This section seeks the biaxial strain in the (010) plane for which GeSn (C2/m) attains a mean nearest-neighbour distance of 2.727 Å, allowing a deviation of 0.001 Å. The mean nearest-neighbour distance is calculated with PBEsol using VASP. Runs were possible at -3.6, -2.4, -1.2 and 0 % only, and the discussion below is confined to these settings.

Beginning at 0 %, the first run returns 2.729 Å. At -1.2 %, the calculation gives 2.727 Å. This setting was selected because the preceding value was too high and because stretching a crystal usually moves its atoms apart. As this value is within the tolerance of the target, the search is concluded, having required two runs in total.